Adjusting strain along [001] under uniaxial stress to reach a set volume per atom for LaN (rock salt)

Objective: a volume per atom of 18.291 Å³ ± 0.020 Å³ for LaN (rock salt), reached by adjusting the strain along [001] under uniaxial stress. Method: r2SCAN+rVV10, run in VASP 6.6.1. The search is confined to -2.4, -1.2, 0, +1.2 and +2.4 %, since runs are possible at these settings only.

Starting at 0 %, the result is 18.492 Å³.

The result so far is too high, and stretching a crystal usually gives it more volume. On that basis the search continues with −1.2 %, which returns 18.393 Å³.

By a linear estimate the target lies at about −2.4 %. The nearest setting, −2.4 %, is run next and gives 18.295 Å³.

The search ends here, since the result is close enough to the target. Total: three runs.